# Searching crystals of space group P1 for a crystal with a given Debye temperature

Which of 14 crystals of space group P1 has a Debye temperature of 292 K, within 10 K? We calculate the Debye temperature one candidate at a time with MACE-MPA-0 in MACE.

The table shows the mean nearest-neighbour distance of every candidate, taken from earlier calculations.

```
candidate,mean nearest-neighbour distance (Å)
TiGe3As4O2,2.0880
RuOs3GeSn3,2.5486
SiGe3N4O2,1.7447
In4AsPO10,1.8388
Ta2SbAsO8,1.9205
MgZn3Cd2O6,2.0294
Si2SnS3O3,1.8393
Si3GeN4O2,1.6912
Y4Sc2AlInN8,2.1830
TiV7O16,1.8444
SiGe3Sn4N8,1.8966
BaSrCd2As4O14,1.8492
MgZnCd2O4,2.0516
Rb3KSn2I12,3.1004
```

Among crystals of space group P1, a larger mean nearest-neighbour distance mostly goes with a lower Debye temperature, according to earlier results. The search uses this to pick candidates.

First we calculate Y4Sc2AlInN8 and obtain 585 K. The last value lies above the target, so the next candidate needs a larger mean nearest-neighbour distance. We choose Rb3KSn2I12 (3.1004 Å), which gives 70 K. By linear estimate from the last two results, the target lies near a mean nearest-neighbour distance of 2.7049 Å. The closest remaining candidate, RuOs3GeSn3 at 2.5486 Å, gives 306 K. The search ends without a match. The results so far and the rule that guides the search place the wanted crystal at a mean nearest-neighbour distance between 2.5486 Å and 3.1004 Å, but none of the untried candidates falls in that range. The closest result is that of RuOs3GeSn3, at 306 K.